The search covers 14 crystals that contain selenium and looks for a longitudinal speed of sound of 5.05 km/s ± 0.10 km/s. Each candidate gets its own PET-OMAD-S calculation in UPET. The table gives the known mean atomic mass of each candidate.

```
candidate     structure  mean atomic mass (u)
Sr4SeO3           Pm-3m                  59.7
MgZnSeS             R3m                  50.2
ZnCd3Hg2Se5S       P3m1                 102.6
MgSe          rock salt                  51.6
Cd2Pb2TeSe2S         Pc                 119.6
Zn2Cd2TeSe3          Cm                  90.0
CdPb3Te2SeS          P1                 137.5
Al4TeSeC2           R3m                  42.3
Ge4PbTe2Se3         R3m                  99.0
ZnCdHgSe3            Cm                 102.5
ZnBe2Cd3Se5S       P3m1                  70.6
Zr2Si2SeS          P4mm                  58.3
ZnPtTeSe         P4/mmm                 116.8
Zn2Cd2TeSe2S         P2                  84.1
```

For crystals that contain selenium, earlier results link a higher mean atomic mass to a lower longitudinal speed of sound in most cases. The search uses this to pick candidates. The search begins with ZnPtTeSe, whose longitudinal speed of sound is 3.84 km/s. The result falls short of the target. We move to a lower mean atomic mass and pick Zn2Cd2TeSe2S (84.1 u), which gives 3.87 km/s. That is too low, so the next candidate has a lower mean atomic mass: MgSe, at 51.6 u. It gives 5.31 km/s. By a straight line through the last two results, the target lies near a mean atomic mass of 57.5 u. Closest among those left is Zr2Si2SeS with 58.3 u, and it gives 6.24 km/s. Against the rule of thumb, Zr2Si2SeS lands further from the target. The mean atomic mass is clearly not the only factor. Since the value is too high, we choose ZnBe2Cd3Se5S, whose mean atomic mass is higher at 70.6 u. Its result is 4.17 km/s. The last two results, joined by a straight line, call for a mean atomic mass near 65.4 u. Among the candidates left, Sr4SeO3 at 59.7 u comes nearest and gives 5.10 km/s. The target is met by Sr4SeO3, at 5.10 km/s.